For NiGe (Pnma), the task is to find the strain along [001] under uniaxial stress at which the uniaxial stress comes to 0.98 GPa, give or take 0.20 GPa. The runs were done with r2SCAN in the unnamed code. Since the calculations can only be done at -2, -1, +1 and +2 %, the question really comes down to which of these settings gets closest.

Starting at −2 %, the value is −2.54 GPa. The current result is too low, and more stretching needs more tensile stress. Putting those two together, the next setting to try was +1 %. It gave 1.10 GPa.

That is close enough to 0.98 GPa, so no further runs were needed. To hit 0.98 GPa exactly, interpolation between the runs suggests a setting near +0.90 %.